Using PBEsol in VASP, we calculate the density of states near the Fermi level of 11 crystals of space group Cm that contain boron one by one until one comes within 0.020 states/eV per atom of 0.317 states/eV per atom.

For each candidate, the volume per atom is already known from earlier calculations:

```
candidate    volume per atom (Å³)
Fe2CoPdB2                   9.471
AlB3Sb2N2                  12.919
FePt3B4                    10.043
MnCoPt2B2                  10.634
InB4Sb5                    20.449
FeNi3B4                     7.790
FePd3B4                     9.994
InBPN                      13.261
MnCr2CoB2                   8.714
AlWB3                      10.178
In2B3Sb3As2                20.340
```

For crystals of space group Cm that contain boron, earlier results suggest that the volume per atom and the density of states near the Fermi level tend to move in opposite directions: a larger volume per atom mostly means a lower density of states near the Fermi level. That guides which candidate to try.

We start with AlWB3, which gives 0.095 states/eV per atom. Too low, so the next candidate should have a smaller volume per atom. We take FeNi3B4 (7.790 Å³) and get 0.387 states/eV per atom. From the last two results, a straight line suggests a volume per atom of about 8.362 Å³. Among the remaining crystals, MnCr2CoB2 with 8.714 Å³ is closest. It gives 0.651 states/eV per atom. The result for MnCr2CoB2 went the wrong way, so the volume per atom alone does not decide it. We continue with the search. To bring the value down, we choose a crystal with a larger volume per atom, namely FePt3B4 (10.043 Å³). The result is 0.318 states/eV per atom. This crystal meets the target of 0.317 states/eV per atom within the tolerance, and the search ends.